# Finding a target mean nearest-neighbour distance among crystals that contain cobalt

Which of 12 crystals that contain cobalt has a mean nearest-neighbour distance of 2.479 Å, within 0.020 Å? We calculate the mean nearest-neighbour distance with SevenNet-0 in SevenNet 0.13.0, one candidate at a time. Below we list the mean atomic mass of the candidates, known beforehand.

```
candidate          mean atomic mass (u)
CoSi2 (fluorite)                     38
Mn5In6Co (Immm)                      85
TaCo2N3 (C2/m)                       57
Ba2CoReO6 (Fm-3m)                    62
AlCo (CsCl type)                     43
Co3NiCu (R3m)                        60
Co7Rh3Ru2 (P321)                     77
Ti2FeCoSb2 (R3m)                     76
Mn3Al3Co2 (P-6m2)                    45
K2CoF4 (I4/mmm)                      30
AlCoAg (P3m1)                        65
CoW (CsCl type)                     121
```

Earlier results for crystals that contain cobalt show that those with a higher mean atomic mass mostly have a larger mean nearest-neighbour distance. We use this to guide the choice. We begin the search with Mn3Al3Co2 and obtain 2.393 Å. The value is too low. Next comes TaCo2N3, whose mean atomic mass of 57 u is higher, and it gives 1.980 Å. The result for TaCo2N3 moves away from the target, against the rule of thumb, so the mean atomic mass does not decide everything. Since the value lies below the target, we move to a higher mean atomic mass and take CoW, at 121 u. It yields 2.612 Å. Since the value lies above the target, we move to a lower mean atomic mass and take Mn5In6Co, at 85 u. It yields 2.692 Å. Mn5In6Co goes the wrong way. The rule of thumb fails here, and other factors besides the mean atomic mass matter. We need a lower value, so we choose Co3NiCu, with a lower mean atomic mass of 60 u. Its result is 2.483 Å. That value matches the target, 2.479 Å, and the search ends after five runs.